**Choosing the pressure that gives Al2Au (antifluorite) a target lattice parameter a**

The lattice parameter a of Al2Au (antifluorite) is to be brought to 5.909 Å, within 0.010 Å, by choosing the pressure. Calculations use MACE-MPA-0 in MACE 0.3.16. Only the settings 0, 5, 10 and 20 GPa are available for calculation.

The first run, at 0 GPa, gives 6.060 Å. The search has so far given a value that is too high. We used the fact that pressure usually shortens the lattice parameters to choose the next setting. That setting is 10 GPa. The result is 5.912 Å. This is within the tolerance. The search is complete.